Candidates among crystals with the wurtzite structure with a prescribed band gap

Among 12 crystals with the wurtzite structure, one with a band gap of 2.80 eV, within 0.20 eV, was searched for by calculating candidates one by one with r2SCAN+rVV10 in the unnamed plane-wave code. Below, the candidates are listed together with their volume per atom, taken from earlier calculations.

```
candidate	volume per atom (Å³)
ZnO	11.70
SiGe	21.14
AlP	20.46
InAs	28.12
MgO	11.70
MgS	22.51
BN	5.88
AlN	10.37
CdS	25.04
GaAs	22.50
InP	25.49
GaN	11.30
```

In earlier results for crystals with the wurtzite structure, those with a larger volume per atom were mostly found to have a smaller band gap, and the candidates were selected accordingly.

With MgS as the first candidate, the band gap is 4.11 eV.

Being too high, the value calls for a larger volume per atom. For InAs, with 28.12 Å³, the result is 0.18 eV.

From the last two results, a straight line meets the target at a volume per atom of roughly 24.38 Å³. Among those left, CdS is nearest with 25.04 Å³, and its result is 1.61 eV.

With the results in hand and the search rule applied, the wanted crystal is expected to have a volume per atom between 22.51 Å³ and 25.04 Å³. Among the candidates not yet tried, none lies in that range, and the search therefore ends here. The closest value was found for CdS, namely 1.61 eV.